The aim is a crystal with a band gap of 1.755 eV, within 0.070 eV, chosen from 10 crystals that contain gallium. Candidates are calculated one by one with LAK in VASP. The geometries used here come from an earlier relaxation with PBE, which is a different method. What I have to start with is the mean atomic mass of each candidate, listed below.

| candidate | structure | mean atomic mass (u) |
|---|---|---|
| GaInP2 | Pmc2_1 | 61.6 |
| Ta2Ga | P6_3/mmc | 143.9 |
| Ti2Ga | P6_3/mmc | 55.2 |
| GaRu3 | P6_3/mmc | 93.2 |
| Ga2InBP4 | P3m1 | 48.6 |
| HfGa5Co | P4/mmm | 83.7 |
| CaGaGeH | P3m1 | 45.9 |
| GaInSbN | Pmm2 | 80.1 |
| Al3GaSb2P2 | R3m | 57.0 |
| Sc2AlGaS6 | R3 | 37.9 |

For crystals that contain gallium, I know from earlier results that the band gap mostly falls as the mean atomic mass rises. Where I need a smaller band gap, I pick a candidate whose mean atomic mass is higher.

The first candidate is Ti2Ga. It gives 0.000 eV. The value falls short, so I look for a lower mean atomic mass and pick Sc2AlGaS6, at 37.9 u. Its result is 1.732 eV. The result lies within the tolerance of the target, which makes this the crystal I wanted.